Finding a crystal with a given ionisation energy among films that contain selenium

Exercise: which of 10 films that contain selenium has an ionisation energy of 2.9 eV, within 0.1 eV? The ionisation energy is calculated with PBE+D3(BJ) in CP2K 2026.2, one candidate at a time. The table lists the mean nearest-neighbour distance for each candidate. These values come from earlier calculations.

| candidate | crystal structure | film | mean nearest-neighbour distance (Å) |
|---|---|---|---|
| AlAgSeS(010) | Cc | 8.3 Å | 2.358 |
| CdSe(10-10) | wurtzite | 11.2 Å | 2.622 |
| RbLuSe2(11-20) | R-3m | 4.2 Å | 2.899 |
| ZnCdTeSe(110) | – | 9 Å, Se at the surface | 2.553 |
| Ga2Se3(010) | Cc | 11.7 Å | 2.388 |
| LaBiSe2O(101) | P4/nmm | 7.9 Å | 2.550 |
| BiSb3Te4Se2(010) | Cm | 4.2 Å | 2.736 |
| Hg2TeSe(110) | Pmc2_1 | 7.8 Å | 2.683 |
| Rb2Se(111) | antifluorite | 9.2 Å | 3.489 |
| ZnCdSeS(11-20) | R3m | 8.1 Å | 2.388 |

Among films that contain selenium, a larger mean nearest-neighbour distance mostly goes with a lower ionisation energy. This is known from earlier results, and it guides our choice. The search begins with ZnCdTeSe(110), which gives 5.4 eV. Too high. We move to a larger mean nearest-neighbour distance and choose RbLuSe2(11-20) (2.899 Å). This gives 5.0 eV. This is too high. So we pick a crystal with a larger mean nearest-neighbour distance: Rb2Se(111), with 3.489 Å. It gives 3.0 eV. This crystal is the one we were looking for.